# Which strain along [110] under uniaxial stress gives NbCo4W (F-43m) the volume per atom we want?

I want the volume per atom of NbCo4W (F-43m) to come to 12.282 Å³, within 0.004 Å³, and I search for the strain along [110] under uniaxial stress that achieves this with MACE-MPA-0 calculations in MACE. Keep in mind that the calculations cover just -2.25, -1.5, -0.75 and 0 %. Values in between were not computed.

Starting at 0 %, I obtain 12.365 Å³. With the value too high, I look at what we know: stretching a crystal usually gives it more volume. This points me to -1.5 %, and that run gives 12.308 Å³.

I fit a straight line to the last two runs and read off about -2.18 %. The run at -2.25 %, the nearest available setting, gives 12.282 Å³. This is within the tolerance of the target, so I stop here after three runs.